We look for the pressure at which Ga4InP5 (R3m) has a mean nearest-neighbour distance of 2.3979 Å, within 0.0008 Å. All runs use PBE in CP2K. The available settings are limited to 0, 0.5, 1 and 1.5 GPa.

At 0 GPa, the first run gives 2.4038 Å. So far the result is too high, and pressure usually brings the atoms closer together. The search therefore moves to 1 GPa, giving 2.3929 Å.

A straight line through the last two results meets the target at about 0.54 GPa, so we run at the nearest available setting, 0.5 GPa, and get 2.3983 Å. This is close enough to the target, and the search ends after three runs.